Which of the 11 crystals of space group Imm2 reaches a minimum direct gap of 5.301 eV, within 0.200 eV? We answer this by calculating candidates one at a time with PBE0@PBE in GPAW 26.7.0. The crystal structures were relaxed beforehand with PBEsol, a different method from the one used for these values.

To guide the choice, the table gives the mean atomic mass of every candidate, which we already have.

\begin{tabular}{lr}
\hline
candidate & mean atomic mass (u) \\
\hline
GaIn4P5 & 68.4 \\
Si3Ge3N8 & 29.6 \\
NaNO2 & 17.2 \\
AlIn2AsP2 & 65.6 \\
BaSrPb2O6 & 73.5 \\
Al2GaP3 & 36.1 \\
Ga5SbAs4 & 77.0 \\
LaLuAl2O6 & 46.4 \\
Si9Ge & 32.5 \\
MgCd2Se3 & 81.0 \\
AlGa2N3 & 34.7 \\
\hline
\end{tabular}

For crystals of space group Imm2, previous results suggest that the mean atomic mass and the minimum direct gap tend to move in opposite directions: a higher mean atomic mass mostly means a smaller minimum direct gap. The search makes use of this. The search begins with BaSrPb2O6, with a minimum direct gap of 1.450 eV. The target lies higher, so we went to a crystal with a lower mean atomic mass: Si3Ge3N8, at 29.6 u, which gives 4.074 eV. Since the value is too low, we picked NaNO2, which has a lower mean atomic mass of 17.2 u. The result is 5.388 eV. This crystal is the one we were looking for, so the search stops here.